Problem: which of 12 crystals of the Cu3Au type has a lattice parameter a of 3.52 Å within 0.06 Å? The lattice parameter a is calculated one candidate at a time with SevenNet-l3i5 in SevenNet.

The mean atomic mass of each candidate, known beforehand, is given in the table.

| candidate | mean atomic mass (u) |
|---|---|
| CaPb3 | 165 |
| Sr3Ca | 76 |
| Zn3Mo | 73 |
| SrSn3 | 111 |
| ScPd3 | 91 |
| MnCu3 | 61 |
| MnCo3 | 58 |
| Fe3Pt | 91 |
| Fe3Si | 49 |
| TaCo3 | 89 |
| MnPt3 | 160 |
| Ni3Pd | 71 |

Earlier results for crystals of the Cu3Au type show that those with a higher mean atomic mass mostly have a larger lattice parameter a. This guides the choice of the next candidate.

SrSn3 is calculated first. Its lattice parameter a is 4.87 Å.

Too high. Next: Fe3Si, with a lower mean atomic mass (49 u). Result: 3.55 Å.

With this result the crystal matches the target of 3.52 Å within the tolerance, and the search stops.